Density of states near the Fermi level of crystals that contain tantalum: search for a set value

Task: among 13 crystals that contain tantalum, find one with a density of states near the Fermi level of 0.44 states/eV per atom (tolerance 0.03 states/eV per atom). Method: PBE, in Quantum ESPRESSO 7.5, one candidate per run.

The table lists the volume per atom of each candidate as obtained in earlier calculations.

\begin{tabular}{lr}
\hline
candidate & volume per atom (Å³) \\
\hline
Ta3W (P4/mmm) & 17.586 \\
Ta4WC5 (I4/m) & 11.052 \\
TaZnN2 (P-6m2) & 10.852 \\
TaGe (zinc blende) & 25.044 \\
HfTa3Si2Ge2 (Pm) & 16.508 \\
TaNbN2 (P3m1) & 13.175 \\
TaWSiC (R3m) & 13.657 \\
TaAl4Co (R-3m) & 16.802 \\
TaSi (I-4m2) & 16.889 \\
HfTaSi4 (F222) & 15.368 \\
TaSi3Ge4 (P-43m) & 23.269 \\
Ta4GeC3 (P-43m) & 16.337 \\
TiTaRu4 (F-43m) & 15.487 \\
\hline
\end{tabular}

Among crystals that contain tantalum, a larger volume per atom has mostly gone with a higher density of states near the Fermi level in earlier results. The choice of candidate follows this trend.

First, TaWSiC. Result: 0.73 states/eV per atom. Above the target, so the choice moves to a smaller volume per atom. TaZnN2 (10.852 Å³) gives 0.45 states/eV per atom. This meets the target of 0.44 states/eV per atom, so the search ends with this crystal.